For Ca2Nb2O7 (Fd-3m), the mean nearest-neighbour distance should reach 2.0468 Å, within 0.0007 Å. The biaxial strain in the (110) plane needed is found with PBEsol in Quantum ESPRESSO. Calculations are available only at -1, -0.5, 0, +0.5 and +1 %.

The first run, at -0.5 %, gives 2.0423 Å. 0 % comes next and gives 2.0470 Å. It was chosen because the value so far is too low and stretching a crystal usually moves its atoms apart. The search therefore ends, since the result is within the tolerance. By interpolation, the value 2.0468 Å itself lies at about -0.021 %.